Screening sheets that contain sulfur for a target minimum direct gap

We search 13 sheets that contain sulfur for a minimum direct gap of 1.219 eV, within 0.030 eV, running r2SCAN+D3(BJ)-ATM in the unnamed plane-wave code on a single candidate at each step. For each candidate, earlier calculations supply the mean nearest-neighbour distance, shown in the table that follows.

```
candidate	form	mean nearest-neighbour distance (Å)
WSeS	4 layers	2.4470
WS2	single layer	2.4060
NbReMoS6	3 layers	2.3993
ZrS3	single layer	2.3367
Sn4Se5S3	2 layers	2.6346
V2Pd3S8	2 layers	2.1754
GaInTeS	parallel, S over Ga	2.5877
BiSbS3	3 layers	2.5996
Sn2SeS3	4 layers	2.5929
MoTeS	single layer	2.5228
CaBiS2F	single layer	2.4949
MoS2	2 layers	2.4022
ZrHfS4	single layer	2.5469
```

For sheets that contain sulfur, earlier results indicate that the mean nearest-neighbour distance and the minimum direct gap mostly move in opposite directions. The search therefore picks candidates by their mean nearest-neighbour distance. First, we calculate ZrHfS4 and obtain 1.558 eV. Since the value is too high, the next choice is Sn4Se5S3, with a larger mean nearest-neighbour distance of 2.6346 Å. The calculation returns 1.197 eV. This crystal is the one the search looks for, so the search ends here.